Among 8 crystals that contain lithium, I searched for one with an effective hole mass of 3.99 mₑ, within 0.10 mₑ. The calculations used PBEsol in Quantum ESPRESSO, one candidate per run. Here is the band gap of each candidate, taken from earlier calculations.

<table>
<tr><th>candidate</th><th>structure</th><th>band gap (eV)</th></tr>
<tr><td>Li2MgC2O6</td><td>R-3</td><td>4.5</td></tr>
<tr><td>CsLiTa2O6</td><td>R3m</td><td>2.7</td></tr>
<tr><td>LiMgP</td><td>half-Heusler</td><td>1.4</td></tr>
<tr><td>LiPF4</td><td>P-43m</td><td>3.3</td></tr>
<tr><td>Li3GaN2</td><td>I4_1/amd</td><td>1.7</td></tr>
<tr><td>NaLi3Br4</td><td>Pm-3m</td><td>4.6</td></tr>
<tr><td>BaSrLi2P2</td><td>Imm2</td><td>1.0</td></tr>
<tr><td>LiGaO2</td><td>Pna2_1</td><td>3.3</td></tr>
</table>

Among crystals that contain lithium, a larger band gap mostly goes with a larger effective hole mass. That is what earlier results show. It guided my choice here.

CsLiTa2O6 came first. Its effective hole mass is 1.62 mₑ. The value is too low. Next came Li2MgC2O6, with a larger band gap of 4.5 eV. That gives 3.98 mₑ. Li2MgC2O6 reaches 3.98 mₑ, close enough to 3.99 mₑ. It took two runs in total.